Find which of 11 films that contain niobium has a surface energy within 0.06 J/m² of 1.47 J/m². Each candidate is calculated in turn, using PBE in VASP.

For reference, earlier calculations provide the mean nearest-neighbour distance of every candidate:

| candidate | crystal structure | film | mean nearest-neighbour distance (Å) |
|---|---|---|---|
| HfNbC2(010) | Pmmn | 6.9 Å | 2.210 |
| TaNbSe3(010) | P2_1/m | 5.2 Å | 2.535 |
| NbVP2(010) | Imm2 | 9.9 Å | 2.416 |
| ZrNbN2(11-20) | P-6m2 | 4.6 Å | 2.045 |
| TiTa3NbC5(010) | Imm2 | 6.7 Å | 2.156 |
| TaNbMo3(11-20) | R3m | 6.8 Å | 2.692 |
| NbGaO4(100) | Cmmm | 13.1 Å | 1.887 |
| NbWO4(100) | I-4m2 | 8.0 Å | 1.949 |
| Nb3ZnNi(110) | I4mm | 7.0 Å | 2.650 |
| NbWMo(010) | Fmm2 | 6.8 Å | 2.734 |
| Nb2MnSi6(001) | C222 | 19.6 Å | 2.508 |

Earlier results for films that contain niobium show that those with a larger mean nearest-neighbour distance mostly have a higher surface energy. This guides the choice.

We begin with Nb2MnSi6(001), which gives 1.94 J/m². Too high, so HfNbC2(010) is tried next, with its smaller mean nearest-neighbour distance of 2.210 Å. Result: 1.50 J/m². This is the crystal we were looking for, so the search ends here.